This section identifies which of 8 crystals that contain bismuth reaches a density of 11.6 g/cm³ to within 0.1 g/cm³. Each candidate is calculated in turn with PBEsol+D4 in VASP.

For each candidate, the mean atomic mass is available in advance, as listed below.

```
candidate,structure,mean atomic mass (u)
Bi2Se3,R-3m,130.97
PdBi2,C2/m,174.79
Cs2AgBiBr6,Fm-3m,106.21
BiTe,rock salt,168.29
TlBi2,P6/mmm,207.45
BiS,CsCl type,120.52
BiTe,R-3m,168.29
BiClO,P4/nmm,86.81
```

Among crystals that contain bismuth, a higher mean atomic mass mostly goes with a higher density, according to earlier results. The search uses this trend. The first candidate is BiTe (rock salt), with a calculated density of 8.7 g/cm³. This is below the target, so a crystal with a higher mean atomic mass is next: TlBi2, with 207.45 u. It gives 11.6 g/cm³. With a result matching 11.6 g/cm³, this crystal is the one sought, identified after two runs.